Finding the share of Cu replaced by Pd that gives CoNiCu2 (Pmm2) the wanted lattice parameter a

At which share of Cu replaced by Pd does the lattice parameter a of CoNiCu2 (Pmm2) reach 2.52 Å, within 0.01 Å? I ran PBE calculations in VASP 6.6.1 to find out. For this check, the available settings are 0, 25, 50, 75 and 100 %, so the answer has to come from one of those.

Run 1 at 50 % comes out at 2.64 Å. Above target. To see which way to go, the next run is at 75 %, with 2.69 Å.

The result got worse, so the next run is on the other side, at 25 %, with 2.58 Å. The value is closer but not there yet, so 0 % is next. It gives 2.52 Å. Close enough to the target of 2.52 Å. Done after four runs.